## Tuning the density of YHSe (P-6m2) by strain along [11-20] under uniaxial stress

The aim was to find the strain along [11-20] under uniaxial stress at which the density of YHSe (P-6m2) came to 5.71 g/cm³, within 0.01 g/cm³. The runs used AM05 in SIESTA. Only a fixed set of settings was available for the simulations: 0, +0.8, +1.6 and +2.4 %.

The initial run was made at +0.8 % and gave 5.74 g/cm³.

The value so far was too high. Since stretching a crystal usually lowers its density, the next run used +1.6 %, which gave 5.71 g/cm³.

With that, the target of 5.71 g/cm³ was met, and the search stopped.